Which of 11 crystals of space group R-3m that contain nitrogen has a mean nearest-neighbour distance of 2.167 Å, within 0.007 Å? The mean nearest-neighbour distance is calculated with PBEsol in VASP 6.6.1, one candidate at a time.

Candidates, with their mean atomic mass as already known:

| candidate | mean atomic mass (u) |
|---|---|
| HfTiN2 | 63.6 |
| Ta2Nb3N5 | 71.1 |
| Ga3In2N5 | 50.9 |
| Hf2Ti3N5 | 57.1 |
| MoSiN2 | 38.0 |
| Hf3Ti2N5 | 70.1 |
| Ti4CN3 | 30.7 |
| Zr4CN3 | 52.4 |
| Hf4CN3 | 96.0 |
| Ga4InN5 | 46.4 |
| Y2GaIn2N5 | 54.7 |

Earlier results for crystals of space group R-3m that contain nitrogen show that those with a higher mean atomic mass mostly have a larger mean nearest-neighbour distance. This guides the choice of candidates.

1. First, Hf4CN3 is calculated. Result: 2.250 Å.
2. Since the value is above the target, the search moves to a lower mean atomic mass. Ta2Nb3N5, at 71.1 u, yields 2.180 Å.
3. A straight line through the two latest results gives a mean atomic mass of about 66.5 u. HfTiN2 comes nearest with 63.6 u, and its result is 2.169 Å.

This matches 2.167 Å within the tolerance. The search ends here.